Search for MgAl2C2 (P-3m1): at what biaxial strain in the (0001) plane is the band gap equal to 2.492 eV, within 0.007 eV? Each run is an HSE06@PBE calculation in GPAW. Geometries were not relaxed here. They were taken from a relaxation with PBEsol. Runs are available only at -1.2, 0, +1.2 and +2.4 %.

At +2.4 %, the first run gives 2.393 eV.
The first run used the setting at the end of the range, and its value was too low. Only settings on one side remain. The next run uses 0 % and gives 2.497 eV.
That is close enough to 2.492 eV. Search done after two runs.